We want to know at which biaxial strain in the (0001) plane the in-plane stress of HfSiC2 (P3m1) comes to −3.088 GPa, allowing 0.400 GPa either way. PBEsol calculations in Quantum ESPRESSO 7.5 will tell us. You can only run the calculation at the following settings: -1.6, -0.8, +0.8 and +1.6 %.

The calculation at +1.6 % comes out at 3.599 GPa. The current value is too high. We know that more stretching needs more tensile stress. That points to −0.8 % as the next setting, and it gives −1.975 GPa.

A straight line through the last two runs reaches the target at about −1.28 %. The nearest available setting is −1.6 %, which gives −4.127 GPa. None of the available settings works. The results for the neighbouring settings −1.6 % and −0.8 % lie on either side of −3.088 GPa, each outside the tolerance. The best we can offer is −1.6 %, at −4.127 GPa. A straight line between the two results gives about −1.21 % for the target.